Selecting a crystal by minimum direct gap among crystals of four elements

Of 9 crystals of four elements, one with a minimum direct gap of 0.958 eV, within 0.090 eV, is sought. Each candidate is calculated in turn with PBE in the unnamed code. Values of volume per atom from earlier calculations are as follows.

```
candidate    structure  volume per atom (Å³)
Zr2As3PS12          Pm                  28.2
ScAl2BiO6           R3                  10.7
Zn2Pb2Te3Se        R3m                  35.9
CaZr2SnS6       P4/mmm                  24.7
Al2Ga2As3P         R3m                  22.9
K2HgSiSe4          I-4                  31.3
Ca2YInTe5         P2_1                  32.9
La4ZnPdO8         C2/m                  15.5
Ca2ScTaO6         I4/m                  12.6
```

The choice is guided by earlier results for crystals of four elements, in which those with a larger volume per atom mostly have a smaller minimum direct gap.

Run 1, La4ZnPdO8: 1.267 eV. Too high. Next candidate, larger in volume per atom: Al2Ga2As3P (22.9 Å³), with 0.983 eV. The result matches the target 0.958 eV, so this is the crystal looked for. The search stops after two runs.